The question is at which pressure the change in volume per atom of TaAgRu2 (Heusler) reaches -3.661 %, within 0.200 %, and PBEsol calculations in Quantum ESPRESSO are used to find it. The calculations can only be done at 5, 10, 15 and 20 GPa, not at values in between.

Starting at 5 GPa, the calculation yields -1.918 %. The first run used the setting at the very end of the range, and its result was too high, so the search continued with the settings on the only side left, beginning with 10 GPa. It gave -3.646 %. That falls within the tolerance, so no further runs are needed.